**A crystal with a chosen change in volume per atom among scandium-doped crystals that contain oxygen**

The task is to find which of 14 scandium-doped crystals that contain oxygen has a change in volume per atom of -1.642 %, to within 0.200 %. We work through the candidates one by one. The calculations use MACE-MPA-0 in MACE.

We already have the distance to the site's neighbours for each candidate from earlier calculations. Here they are.

```
candidate  crystal structure                                                               defect  mean distance to neighbours (Å)
ZrNbO4                 P-4m2  Sc-doped, −2.4% biaxial strain in the (001) plane, cell of 24 atoms                             2.23
MgTiB2O6                 R-3                                           Sc-doped, cell of 40 atoms                             2.12
Al3GaO6                   R3                                           Sc-doped, cell of 40 atoms                             2.08
Ba2ZrSnO6             P4/mmm                                           Sc-doped, cell of 40 atoms                             2.13
ZnO                 wurtzite                                           Sc-doped, cell of 36 atoms                             2.00
Zr3HfO8                 Amm2                                           Sc-doped, cell of 24 atoms                             2.12
Ga3InO6                   R3                                           Sc-doped, cell of 40 atoms                             2.14
CaCu2O3                 Pmmn                                           Sc-doped, cell of 48 atoms                             2.17
MgO2                    Pa-3                                           Sc-doped, cell of 48 atoms                             2.13
AlAgO2                  R-3m                                           Sc-doped, cell of 28 atoms                             2.10
BaZrO3                I4/mcm                                           Sc-doped, cell of 30 atoms                             2.14
CaIn2O4               spinel                                           Sc-doped, cell of 28 atoms                             2.07
Ba2LaNbO6               C2/m                                           Sc-doped, cell of 40 atoms                             2.19
AlFeBi2O6                 R3                                           Sc-doped, cell of 40 atoms                             2.12
```

For scandium-doped crystals that contain oxygen, earlier results show that the distance to the site's neighbours and the change in volume per atom mostly move in opposite ways. So a larger distance to the site's neighbours points to a smaller change in volume per atom. I chose candidates with this in mind.

We start with Sc-doped Ba2ZrSnO6. The result is -0.474 %.

Since the result is too high, we look for a larger distance to the site's neighbours. Sc-doped CaCu2O3 has 2.17 Å. Its result is -1.621 %.

That matches the target of -1.642 % within the tolerance. The search ends with this crystal.